Aim of this series: the share of Al replaced by Zn giving AlGaO3 (R-3) a lattice parameter a of 4.9353 Å within 0.0020 Å, found from runs with PET-OMat-S in UPET 0.3.1. Settings available for the runs: 0, 7.14, 12.5 and 25 %. Nothing in between could be run.

A first calculation at 7.14 % gave 4.9499 Å. Too high. With only one point the direction was not known, so a second run followed at 0 %, giving 4.9339 Å. This result was close enough to the target of 4.9353 Å, within the tolerance, and the search was finished.